Search among 17 crystals that contain lithium for one with a volume per atom of 18.787 Å³, with a tolerance of 0.700 Å³. The volume per atom of each candidate is calculated in turn, with SCAN in VASP 6.6.1. Below, each candidate with its mean atomic mass, which is known beforehand.

```
candidate   structure  mean atomic mass (u)
LiSi             Immm                 17.51
LiNbO3            R-3                 29.57
Li6CS           P-6m2                 10.71
Li3La          P4/mmm                 39.93
LiSbO3            R-3                 35.34
LiMgAuSn        F-43m                 86.73
NaLi2As       Heusler                 27.95
Li2LaIn       Heusler                 66.90
LiI         CsCl type                 66.92
LiY3TeSeS3        P-6                 64.05
KLiTaNbO6          R3                 41.59
LiCd2Pt       Heusler                106.71
Li2MgPb       Heusler                 61.35
Li2CdPb         P-6m2                 83.37
RbLiSe         P4/nmm                 57.13
Li2TaNbO6          R3                 38.37
Li2SbAsO6         R-3                 30.66
```

Within crystals that contain lithium, earlier results mostly pair a higher mean atomic mass with a larger volume per atom. The selection follows this.

1. First candidate: LiY3TeSeS3, with a volume per atom of 36.352 Å³.
2. Too high. Next is LiSi, which has a lower mean atomic mass (17.51 u), giving 18.964 Å³.

This is the crystal we were looking for, so the search stops here.